The task is to find, among 11 crystals that contain platinum, a crystal whose mean nearest-neighbour distance is 2.5784 Å to within 0.0100 Å. Each candidate is calculated separately using VASP 6.6.1 with PBEsol. For every candidate I already have the mean atomic mass, given in this table.

```
candidate      structure  mean atomic mass (u)
PtW2Si3               Cm                   108
PdPtTe2             Pmmm                   139
GdMg2Pt9            R-3m                   163
Ti2CoCu2Pt2Ru       Pmmm                    97
NiPt7               P2/m                   178
MnCoNi3Pt3          P4mm                   109
Al8CoNiPt2Ru4     I4/mmm                    70
Pd6Pt2Si7Ge           Pm                    81
MnNi6Pt5          P4/mmm                   115
Fe3PdPt3              R3                   123
Lu2CoPtC2           Pmmm                   105
```

I used a trend from earlier results for crystals that contain platinum. Those with a higher mean atomic mass mostly also have a larger mean nearest-neighbour distance.

The first candidate is GdMg2Pt9, with a mean nearest-neighbour distance of 2.7233 Å. The value is above the target. I therefore chose PdPtTe2, with its lower mean atomic mass of 139 u, and got 2.5933 Å. Since the result is too high, I moved to Fe3PdPt3, whose mean atomic mass is lower at 123 u. The result is 2.6282 Å. The rule of thumb failed for Fe3PdPt3, whose result moved away from the target. The mean atomic mass alone does not settle it, so the search continues. Since the result is too high, I moved to MnNi6Pt5, whose mean atomic mass is lower at 115 u. The result is 2.5726 Å. I therefore ended the search here, since this is the crystal I set out to find.